### Tuning the density of RuO2 (rutile) by pressure

This section determines the pressure for which the density of RuO2 (rutile) is 7.20 g/cm³ within 0.01 g/cm³. All runs use PET-OMAD-S in UPET. Runs are available at 0, 1.5, 3 and 6 GPa and at no intermediate or further settings.

Starting at 0 GPa, the calculated value is 7.16 g/cm³. The result so far is too low. Since pressure raises the density, the next run used 1.5 GPa, which gave 7.20 g/cm³. This meets the target within the tolerance. The search stops here, with two runs made in total.